The question is which biaxial strain in the (0001) plane gives GaAlN2 (R-3m) a volume per atom of 9.03 Å³, with a tolerance of 0.03 Å³. Runs with LDA in GPAW 26.7.0 settle it. Our calculations admit no settings other than -2, -1, 0, +1 and +2 %.

The search opens with a run at 0 %. It yields 8.74 Å³. The value so far is too low. Since stretching a crystal usually gives it more volume, the next run moves to +1 %, which gives 8.88 Å³.

Drawing a straight line through the last two results, we expect the target at about +2.1 %. The nearest setting we can use is +2 %, which yields 9.03 Å³. This lies within the tolerance, and the search ends after three runs.